Searching crystals that contain silicon for a given maximum atomic spin moment

Target: a maximum atomic spin moment of 1.013 μB, within 0.090 μB. Candidates: 9 crystals that contain silicon. Method: RPBE in GPAW 26.7.0, one calculation at a time. The geometries come from an earlier relaxation with PBE.

Earlier calculations give the density of states near the Fermi level of each candidate:

| candidate | structure | DOS within 0.2 eV of the Fermi level (states/eV per atom) |
|---|---|---|
| Hf2CoNi3Si4 | C222 | 0.53 |
| VCo2Si | Heusler | 0.80 |
| Cr3FeSi4 | R3 | 0.70 |
| CrCo2Si | Heusler | 0.54 |
| MnCo2Si | Heusler | 0.31 |
| LaMnSi2 | Cmcm | 0.38 |
| Fe2Co4SiPb | R-3m | 0.62 |
| YRu3SiSn | P-6m2 | 0.92 |
| Co2RuSi | Heusler | 1.02 |

For crystals that contain silicon, a higher density of states near the Fermi level mostly goes with a smaller maximum atomic spin moment. We use this to pick the next candidate.

First candidate: CrCo2Si, giving 1.973 μB.

Too high. Next comes a crystal with a higher density of states near the Fermi level, VCo2Si (0.80 states/eV per atom). Result: 1.071 μB.

That is close enough to 1.013 μB. This crystal is the answer.